The aim is to identify, among 10 crystals that contain oxygen, one with a density of 2.20 g/cm³ (within 0.20 g/cm³), calculating candidates one after another with r2SCAN in the unnamed plane-wave code. The table that follows gives the mean atomic mass of each candidate, known in advance.

\begin{tabular}{lr}
\hline
candidate & mean atomic mass (u) \\
\hline
In2O3 (R-3c) & 55.5 \\
GeSn3O8 (Pmm2) & 46.4 \\
MnO (R-3m) & 35.5 \\
SiO2 (Fd-3m) & 20.0 \\
TlRhO2 (R-3m) & 84.8 \\
NiO2 (P6\_3/mmc) & 30.2 \\
LaAlO3 (R-3c) & 42.8 \\
MgHgO2 (P-4m2) & 64.2 \\
CdO2 (P6/mmm) & 48.1 \\
AgO (zinc blende) & 61.9 \\
\hline
\end{tabular}

In earlier results for crystals that contain oxygen, a higher mean atomic mass usually came with a higher density. Candidates were selected with this in mind.

1. The first candidate is TlRhO2, with a calculated density of 10.21 g/cm³.
2. Too high. A crystal with a lower mean atomic mass is chosen, SiO2 (Fd-3m) (20.0 u), and gives 1.97 g/cm³.
3. Since the value falls short, a candidate with a higher mean atomic mass comes next. That is NiO2 (30.2 u), which gives 4.40 g/cm³.

At the end of the search, no candidate matched. The results so far, combined with the rule that guided the selection, narrow the expected mean atomic mass to values between 20.0 u and 30.2 u. No candidate left untried falls within these bounds. The closest result, 1.97 g/cm³, was obtained for SiO2 (Fd-3m) over three runs in total.